# Finding a target elastic constant C11 among crystals that contain lead

Which of 11 crystals that contain lead has an elastic constant C11 of 243 GPa, within 8 GPa? The elastic constant C11 is calculated with PET-MAD-S 1.6 in UPET, one candidate at a time.

Each candidate's mean nearest-neighbour distance, known from earlier calculations, is shown in the table.

| candidate | mean nearest-neighbour distance (Å) |
|---|---|
| SnPbP2 (P-6m2) | 2.72 |
| ZrPdPb2 (P4/nmm) | 2.95 |
| GePbC2 (P3m1) | 2.08 |
| HgSnPbSe3 (P3m1) | 2.95 |
| Mg2SnPb2S5 (R3m) | 2.77 |
| MgCdPb2O6 (R3) | 2.13 |
| SiPbC2 (P6_3mc) | 1.98 |
| CdPbTe2 (R-3m) | 3.11 |
| HgPbSe2 (R-3m) | 2.95 |
| TlPbI3 (cubic perovskite) | 3.39 |
| SiPb2C (R3m) | 2.42 |

The choice is guided by earlier results for crystals that contain lead: where the mean nearest-neighbour distance is larger, the elastic constant C11 is mostly lower. For HgPbSe2, the first candidate, the elastic constant C11 is 72 GPa. Since the result falls short of the target, SiPbC2 follows, with a smaller mean nearest-neighbour distance of 1.98 Å, and yields 270 GPa. From the last two results, a straight line points to a mean nearest-neighbour distance near 2.11 Å. Running MgCdPb2O6, at 2.13 Å, gives 240 GPa. That matches the target of 243 GPa, so this is the crystal the search was looking for. Total: three runs.